At what strain along [001] under uniaxial stress does the volume per atom of TiNbSi4 (Amm2) reach 14.39 Å³, within 0.03 Å³? Calculations with PBEsol in VASP 6.6.1 are used to answer this. Calculations are available only at -3, -1.5, 0, +1.5 and +3 %.

The search begins at -1.5 %, with a result of 14.14 Å³. Given that stretching a crystal usually gives it more volume and that the present value is too low, the next run uses +1.5 %. Its result is 14.39 Å³. This meets the target of 14.39 Å³ within the tolerance, and no further runs are needed.